Search for the biaxial strain in the (001) plane that gives LiGa2Pd (Heusler) the wanted Fermi velocity

Using SIESTA 5.4.2 with AM05, a series of runs for LiGa2Pd (Heusler) was made to locate the biaxial strain in the (001) plane that gives a Fermi velocity of 10.372 ×10⁵ m/s to within 0.010 ×10⁵ m/s. At 0, +0.8, +1.6 and +2.4 %, and at no other setting, runs could be performed.

At 0 %, the initial value is 10.586 ×10⁵ m/s.

At the outermost setting the value already exceeded the target, which leaves settings on one side only. Of these, +1.6 % is run next, with a result of 10.366 ×10⁵ m/s.

This lies within the tolerance, so the search ends here.

Between the runs, interpolation gives about +1.556 % as the setting for exactly 10.372 ×10⁵ m/s.